To determine the share of Sr replaced by Ba at which SrO (rock salt) attains a lattice parameter a of 5.1844 Å, within 0.0200 Å, a series of PBEsol calculations was carried out in VASP 6.6.1. Only the settings 0, 25, 50, 75 and 100 % can be examined, as the runs are restricted to these values.

The search begins at 50 %, where the value is 5.3296 Å. This is too high, and a single run does not show in which direction to move, so a second calculation is made at 75 %. It gives 5.4133 Å. A linear estimate based on the two most recent runs places the target near 7 %, so the next calculation is made at 0 %, the closest available setting. It yields 5.1339 Å. The straight line connecting the two latest results crosses the target at about 14 %, and the nearest available choice, 25 %, gives 5.2374 Å. The search ended without a suitable setting. The target of 5.1844 Å lies between the results for the neighbouring settings 0 % and 25 %, but neither comes within the tolerance. The closer of the two is 0 %, with 5.1339 Å, and a straight line between the two results reaches the target at about 12 %.